Which of 8 crystals of space group Amm2 that contain carbon has an effective electron mass of 0.46 mₑ, within 0.01 mₑ? The effective electron mass is calculated with PBEsol in VASP, one candidate at a time.

Previous calculations provide the band gap of each candidate. They are listed in the table below.

```
candidate	band gap (eV)
HfSi3C4	0.90
Li4PC2N3	2.10
Li4SiPCN3	1.40
Si3SnC4	0.76
CuAgC4N6	2.24
Si3PbC4	0.55
ZrSi3C4	0.82
BeSiCO	0.61
```

To choose among the candidates, we use what earlier results for crystals of space group Amm2 that contain carbon show: a larger band gap mostly comes with a larger effective electron mass.

The first candidate is Li4PC2N3, with an effective electron mass of 0.71 mₑ.

Since the result lies above the target, we turn to a crystal with a smaller band gap. This is ZrSi3C4, at 0.82 eV, and it gives 0.46 mₑ.

With this result the search is complete, and this is the crystal that was looked for.